### Screening crystals of the CdI2 type that contain germanium by their Fermi velocity

The task is to find, among 8 crystals of the CdI2 type that contain germanium, a crystal whose Fermi velocity is 5.06 ×10⁵ m/s, allowing a deviation of 0.08 ×10⁵ m/s. We calculate the candidates one after another with PBEsol in VASP.

We already know the mean atomic mass of all candidates. It is listed below.

```json
[
  {"candidate": "LaGe2", "mean atomic mass (u)": 95},
  {"candidate": "CoGe2", "mean atomic mass (u)": 68},
  {"candidate": "Ta2Ge", "mean atomic mass (u)": 145},
  {"candidate": "NaGe2", "mean atomic mass (u)": 56},
  {"candidate": "Nb2Ge", "mean atomic mass (u)": 86},
  {"candidate": "BaGe2", "mean atomic mass (u)": 94},
  {"candidate": "EuGe2", "mean atomic mass (u)": 99},
  {"candidate": "Ge2O", "mean atomic mass (u)": 54}
]
```

To choose among the candidates, we can draw on earlier results for crystals of the CdI2 type that contain germanium. In these, crystals with a higher mean atomic mass mostly have a lower Fermi velocity.

Our starting candidate is CoGe2, whose Fermi velocity is found to be 3.77 ×10⁵ m/s.

The result lies below the target. We therefore turn to Ge2O, which has a lower mean atomic mass of 54 u, and obtain 9.73 ×10⁵ m/s.

A straight line through the last two results places the target at a mean atomic mass of about 65 u. Of the remaining candidates, NaGe2 comes nearest, with 56 u, and it gives 5.11 ×10⁵ m/s.

This is the crystal we were looking for, and the search ends here after three runs.